**The mean nearest-neighbour distance of ZrTi3Si4Ge4 (C2) as a function of strain along [001] under uniaxial stress**

This brief looks for the strain along [001] under uniaxial stress at which ZrTi3Si4Ge4 (C2) has a mean nearest-neighbour distance of 2.5879 Å, to within 0.0020 Å. The calculations use r2SCAN and are run with VASP. For reference, the available settings are -1, -0.5, 0, +0.5 and +1 %, and no others.

Starting at 0 %, the calculation gives 2.5810 Å. It is known that stretching a crystal usually moves its atoms apart. With the current value too low, the next setting to try is +1 %, which yields 2.5963 Å. A linear estimate from the last two runs puts the target near +0.45 %. The closest setting that can be used is +0.5 %, and it gives 2.5886 Å. The result meets the target within the tolerance, which ends the search after three runs.